Which of 10 crystals that contain niobium has a formation energy of -0.923 eV/atom, within 0.100 eV/atom? The formation energy is calculated for one candidate at a time, with PBEsol in Quantum ESPRESSO. We start from earlier calculations. They give the following mean nearest-neighbour distance for the candidates.

| candidate | mean nearest-neighbour distance (Å) |
|---|---|
| YNbO4 (P-1) | 1.9816 |
| ScTaNbAlO8 (P2) | 1.9167 |
| NbAg3Se4 (P-43m) | 2.5180 |
| Nb4Te3 (R-3m) | 2.7861 |
| Na3LiNb4O12 (R3) | 1.9762 |
| Hf2TiNbO8 (I-42m) | 1.9747 |
| LiNbNCl (P-6m2) | 2.2966 |
| HfTiNb2C4 (C2/m) | 2.2011 |
| TaNbCN (Cm) | 2.1890 |
| Nb3Sn (P6_3/mmc) | 2.8426 |

For crystals that contain niobium, earlier results help. When the mean nearest-neighbour distance is larger, the formation energy is mostly higher as well. The choice follows this trend.

The first candidate is Nb3Sn. Its formation energy comes out at -0.100 eV/atom. The value is above the target. Next is NbAg3Se4, with a smaller mean nearest-neighbour distance of 2.5180 Å. It gives -0.383 eV/atom. Above target, so the search turns to a smaller mean nearest-neighbour distance. LiNbNCl has 2.2966 Å and gives -0.865 eV/atom. This is within the tolerance. It is the crystal we were looking for.